Objective: identify which of 10 crystals that contain nitrogen has a density of 3.86 g/cm³, within 0.20 g/cm³. The density is calculated for one candidate at a time with PBE in Quantum ESPRESSO.

Known values of mean atomic mass for all candidates:

| candidate | structure | mean atomic mass (u) |
|---|---|---|
| ScAlInN3 | Imm2 | 38.13 |
| Ta2Nb3N5 | R-3m | 71.07 |
| Sc5AlN6 | C2/m | 27.98 |
| AlN | WC type | 20.49 |
| H4NF | P6_3mc | 6.17 |
| TaNb5N6 | R32 | 60.79 |
| Hf3Ti5N8 | Pmmm | 55.43 |
| InBi2N3 | I4/mmm | 95.80 |
| GaIn5N6 | Pm | 60.66 |
| Sc6InN7 | R-3m | 34.47 |

Among crystals that contain nitrogen, a higher mean atomic mass has mostly gone with a higher density in earlier results. The next candidate is chosen on this basis.

The search begins with Sc6InN7, which gives 4.90 g/cm³.

To lower the result, Sc5AlN6 is chosen, whose mean atomic mass is lower (27.98 u). Its value is 4.21 g/cm³.

The two most recent results, on a straight line, reach the target at a mean atomic mass of approximately 24.69 u. Calculated next: AlN (20.49 u), with 3.76 g/cm³.

This crystal is the one sought, and the search ends.